We want to find the pressure at which ZnPtO3 (Cmcm) has a density of 10.03 g/cm³, give or take 0.02 g/cm³. To find it, we run r2SCAN in VASP. Runs exist for 0, 2, 4 and 6 GPa. Those are the only settings we can pick from.

We start at 4 GPa and get 10.15 g/cm³. The value so far is too high. We know that pressure raises the density, so the next setting should lie on the side that corrects this. That points to 2 GPa, which gives 10.04 g/cm³. So the answer is 2 GPa, where the result is 10.04 g/cm³. It took two runs to get there.